Screening of crystals of space group Pm that contain germanium by transverse speed of sound

This section looks for a transverse speed of sound of 1.970 km/s, to within 0.040 km/s, among 15 crystals of space group Pm that contain germanium. The transverse speed of sound of each candidate is computed separately with MACE-MPA-0 in MACE 0.3.16.

Each candidate's mean atomic mass is known beforehand and is given here.

| candidate | mean atomic mass (u) |
|---|---|
| Ni3PtSi2Ge2 | 72 |
| Hf5GeN8 | 77 |
| CoRu3Si2Ge2 | 70 |
| NiPtRu2Si3Ge | 77 |
| Co2NiIrGe4 | 82 |
| CoNi2RuGe4 | 71 |
| NiPd3Si2Ge2 | 72 |
| WGeO5 | 48 |
| Ni3PtSi3Ge | 66 |
| Pd3PtSi2Ge2 | 89 |
| Ni5PtSi4Ge2 | 62 |
| Co6Ni2SiGe3 | 60 |
| Ni2Pd2SiGe3 | 72 |
| V5Ni4Pt4Ge3 | 93 |
| PtRu3Si3Ge | 82 |

The choice is guided by earlier results for crystals of space group Pm that contain germanium, in which a higher mean atomic mass mostly coincides with a lower transverse speed of sound.

1. A first calculation for NiPtRu2Si3Ge gives 2.958 km/s.
2. This is too high, so a crystal with a higher mean atomic mass is next: V5Ni4Pt4Ge3, with a mean atomic mass of 93 u. It gives 1.981 km/s.

This crystal meets the target of 1.970 km/s within the tolerance, and the search stops.